We search 11 crystals of space group R-3m for a crystal with a maximum zone-centre phonon frequency without LO shift of 198 cm⁻¹, accepting deviations up to 20 cm⁻¹. Each candidate is calculated separately with LDA in CP2K.

Values of the mean nearest-neighbour distance from earlier calculations are available for all candidates and are listed below.

| candidate | mean nearest-neighbour distance (Å) |
|---|---|
| Pb2SeS | 2.94 |
| SnSb2Te2Se2 | 2.94 |
| Sb2Te2Se | 2.97 |
| YInN2 | 2.36 |
| Ca3ZnO4 | 2.28 |
| B | 1.71 |
| SnPbSe2 | 2.96 |
| KScO2 | 2.25 |
| GaAgO2 | 2.01 |
| GaInN2 | 2.18 |
| GaInTe2 | 2.96 |

Among crystals of space group R-3m, a larger mean nearest-neighbour distance has in earlier results mostly gone together with a lower maximum zone-centre phonon frequency without LO shift. The search uses this to decide which candidate to try.

The first candidate is GaAgO2, for which the maximum zone-centre phonon frequency without LO shift comes out as 675 cm⁻¹. Because the last result is too high, we move to Pb2SeS, whose mean nearest-neighbour distance of 2.94 Å is larger. The calculation yields 193 cm⁻¹. This lies within the tolerance around the target of 198 cm⁻¹, so this crystal is the one sought, found after two runs.